Out of 11 crystals that contain zinc, I want one whose minimum direct gap comes to 2.35 eV within 0.10 eV. The calculations use r2SCAN in the unnamed plane-wave code, and I do them for one candidate at a time.

The candidates and their volumes per atom, taken from earlier calculations, are listed below.

\begin{tabular}{lrr}
\hline
candidate & structure & volume per atom (Å³) \\
\hline
ZrZnCu2Se4 & I-42m & 23.1 \\
MgZnSn4O10 & Amm2 & 13.0 \\
CaZn3O4 & R3m & 13.1 \\
Mg4ZnO5 & Immm & 9.4 \\
Nb2ZnCdO7 & Imma & 12.3 \\
ZrZnO3 & R-3 & 11.7 \\
Zn3Hg2SeS4 & I-4m2 & 22.5 \\
ZnIn2Te4 & I-4 & 34.3 \\
Zn3Be2SeS4 & I-4m2 & 18.0 \\
Zn4SeS3 & P-43m & 20.3 \\
SrCaZn4P4 & C2/m & 19.8 \\
\hline
\end{tabular}

Earlier results for crystals that contain zinc show that those with a larger volume per atom mostly have a smaller minimum direct gap. This relation guides the choice among the candidates.

The first candidate is ZrZnCu2Se4, with a minimum direct gap of 1.00 eV. That is too low, so the next candidate should have a smaller volume per atom. I chose Zn3Be2SeS4, whose volume per atom is 18.0 Å³. It gives 3.35 eV. The straight line through the last two results meets the target near a volume per atom of 20.2 Å³, so I ran Zn4SeS3, whose volume per atom of 20.3 Å³ is the closest left. It gives 2.40 eV. That matches the target of 2.35 eV, and the search ends after three runs.